### Selecting from crystals that contain lanthanum by elastic constant C44

Which of 11 crystals that contain lanthanum has an elastic constant C44 of 122.9 GPa, within 5.0 GPa? The elastic constant C44 is calculated with PET-OMat-S in UPET 0.3.1, one candidate at a time. Known values of mean nearest-neighbour distance from earlier calculations:

```
candidate,mean nearest-neighbour distance (Å)
LaFe2BiO6 (R3),2.08
LaScIr4 (F-43m),2.83
CaLaIn2 (I4/mmm),3.29
La2AlGaNi8 (P-6m2),2.53
La2NiSiO6 (P4/mmm),2.00
La2AlBO6 (P4/mmm),1.93
NaLaSbI (P4/mmm),3.26
La2VCuO6 (P4/mmm),2.08
La6AlPb (P4/mmm),3.52
LaMg2Zn2 (I4/mmm),2.83
LaCu3Sn2 (P6/mmm),2.78
```

For crystals that contain lanthanum, earlier results link a larger mean nearest-neighbour distance to lower values of elastic constant C44 in most cases, which guides the choice of candidate. The first result, for LaMg2Zn2, is 31.7 GPa. The value is too low, so La2NiSiO6 is tried next for its smaller mean nearest-neighbour distance of 2.00 Å. It gives 76.8 GPa. That is too low, so a crystal with a smaller mean nearest-neighbour distance comes next: La2AlBO6, with 1.93 Å. It gives 158.6 GPa. For a target of 122.9 GPa, the search rule and the results so far narrow the mean nearest-neighbour distance to between 1.93 Å and 2.00 Å. No untried candidate lies in this interval, so the search stops here. The closest result remains 158.6 GPa, for La2AlBO6.